The aim of this numerical experiment is to find, among 14 crystals that contain oxygen, one whose band gap is 2.3 eV within 0.2 eV. The band gap is calculated with BEEF-vdW in VASP, one candidate at a time.

The following table lists the formation energy of each candidate, as known from earlier calculations.

| candidate | formation energy (eV/atom) |
|---|---|
| Y3AlO (Pm-3m) | -1.39 |
| RuSiO4 (Cmmm) | -1.72 |
| LuSbO4 (I4_1/a) | -2.37 |
| HfTiO (P2/m) | -1.74 |
| Ca3InO (Pm-3m) | -1.43 |
| Y2TaN3O (Immm) | -1.71 |
| Ta2O5 (Cmmm) | -2.87 |
| Sr2SiO4 (I4/mmm) | -2.86 |
| Ta3VO10 (P1) | -2.70 |
| La2Si2O7 (C2/m) | -3.26 |
| TaVO5 (P-1) | -2.53 |
| LuGaO3 (cubic perovskite) | -2.34 |
| Sr2Sb2S3O2 (C2/m) | -1.64 |
| WO2 (fluorite) | -1.34 |

The choice of candidate follows a trend seen in earlier results for crystals that contain oxygen: where the formation energy is higher, the band gap is mostly smaller.

The calculation for La2Si2O7, the first candidate, yields 4.5 eV. To bring the value down toward the target, a crystal with a higher formation energy is chosen next: LuSbO4, at -2.37 eV/atom, which gives 2.2 eV. Since the value falls inside the tolerance, the search ends here with this crystal as the one sought.